Films that contain germanium: finding a crystal by its ionisation energy

Among 9 films that contain germanium, find one with an ionisation energy of 5.062 eV to within 0.100 eV. Each candidate needs its own HSE06 calculation in VASP. The structures were relaxed beforehand with PBEsol.

Each candidate's band gap is already known from earlier work. Here they are.

| candidate | crystal structure | film | band gap (eV) |
|---|---|---|---|
| GePbSeS(100) | Pmn2_1 | 8.1 Å | 1.429 |
| GeS2(110) | I-42d | 9.8 Å | 3.086 |
| GeO2(100) | rutile | 11.1 Å | 3.856 |
| TiGeO4(001) | P2_1/c | 9.8 Å | 3.743 |
| ZnGeN2(010) | Pna2_1 | 12.8 Å | 2.930 |
| Cs2GeCl6(111) | Fm-3m | 5.9 Å | 3.871 |
| SiGe4Sn(010) | Imm2 | 8.2 Å, H-capped | 1.509 |
| Si2GeSn(11-20) | R3m | 6.1 Å, H-capped | 2.139 |
| Ge2SnO6(001) | C2/c | 10.6 Å | 2.847 |

For films that contain germanium, earlier results link band gap and ionisation energy. Where the band gap is larger, the ionisation energy is mostly higher too. That steers the search. We begin with TiGeO4(001). It gives 7.957 eV. The result is above the target. We move to SiGe4Sn(010), with a smaller band gap of 1.509 eV. Its result is 4.751 eV. A larger band gap should bring the value up. So we try Si2GeSn(11-20), at 2.139 eV. The result is 5.133 eV. This is the crystal we were looking for.